We looked for the share of Ga replaced by Al that brings the volume per atom of Ga2In2Se3S (P3m1) to 26.016 Å³ (tolerance 0.010 Å³), calculating with PBE+D3(BJ) in the unnamed plane-wave code. Only 0, 25, 50, 75 and 100 % can be used as settings for the runs.

Starting at 50 %, we obtain 25.910 Å³. Too low, but a single run gives no direction, so we added a run at 75 %. It gives 25.870 Å³. Wrong direction: the other side, at 25 %, yields 26.010 Å³. Close enough to 26.016 Å³, so the search is complete.